## Crystals that contain magnesium: finding a crystal by its bulk modulus

Which of these 16 crystals that contain magnesium reaches a bulk modulus of 55 GPa? A miss of up to 5 GPa is allowed. We compute the bulk modulus of one candidate after another, using PBEsol in Quantum ESPRESSO.

The table shows the formation energy for every candidate, taken from earlier calculations.

<table>
<tr><th>candidate</th><th>structure</th><th>formation energy (eV/atom)</th></tr>
<tr><td>MgCdTe2</td><td>P3m1</td><td>-0.5915</td></tr>
<tr><td>Mg2GaAgSe4</td><td>I-42m</td><td>-0.8052</td></tr>
<tr><td>MgZnO2</td><td>Cm</td><td>-2.0777</td></tr>
<tr><td>Mg3CdAg4</td><td>Im-3m</td><td>-0.2160</td></tr>
<tr><td>MgAgPdSn</td><td>F-43m</td><td>-0.4256</td></tr>
<tr><td>MgCO3</td><td>R-3c</td><td>-2.1328</td></tr>
<tr><td>MgCdSe2</td><td>R-3m</td><td>-0.8434</td></tr>
<tr><td>Rb2MgZnH6</td><td>Fm-3m</td><td>-0.1711</td></tr>
<tr><td>Y2MgB6</td><td>R-3m</td><td>-0.4315</td></tr>
<tr><td>Sr2MgSO6</td><td>Fm-3m</td><td>-2.3065</td></tr>
<tr><td>Mg4TlAg3</td><td>Im-3m</td><td>-0.1790</td></tr>
<tr><td>Mg3ZnSe4</td><td>P-43m</td><td>-1.0616</td></tr>
<tr><td>MgHgO2</td><td>P3m1</td><td>-1.3988</td></tr>
<tr><td>MgZn5O6</td><td>P31m</td><td>-1.6753</td></tr>
<tr><td>MgZnO2</td><td>P-6m2</td><td>-2.0712</td></tr>
<tr><td>MgIr2O4</td><td>spinel</td><td>-1.0432</td></tr>
</table>

For crystals that contain magnesium, earlier results link formation energy and bulk modulus. Where the formation energy is higher, the bulk modulus is mostly lower. That steers the search.

Start with MgCdTe2. The calculated bulk modulus is 39 GPa. A lower formation energy should bring the value up. So we try MgCdSe2, at -0.8434 eV/atom. The result is 68 GPa. Drawing a straight line through the last two results suggests a formation energy of about -0.7305 eV/atom. Next is Mg2GaAgSe4, which comes nearest with -0.8052 eV/atom. It returns 53 GPa. This crystal meets the target of 55 GPa. The search is complete.